Tuning the volume per atom of Ge3N4 (P6_3/m) by strain along [0001] under uniaxial stress

Target: a volume per atom of 12.44 Å³ for Ge3N4 (P6_3/m), within 0.01 Å³. Calculations with PET-MAD-S 1.6 in UPET 0.3.1 search over strain along [0001] under uniaxial stress. Runs can be made at -2, -1, 0, +1 and +2 % and at no other settings.

A first calculation at −2 % yields 12.16 Å³. Because stretching a crystal usually gives it more volume, a value that is too low points to −1 %. That setting gives 12.24 Å³. Going further in the same direction, to 0 %, gives 12.31 Å³. On a straight line through the last two points, the target lies at about +1.9 %. A run at the nearest setting, +2 %, gives 12.44 Å³. The result lies within tolerance, and the search is complete after four runs.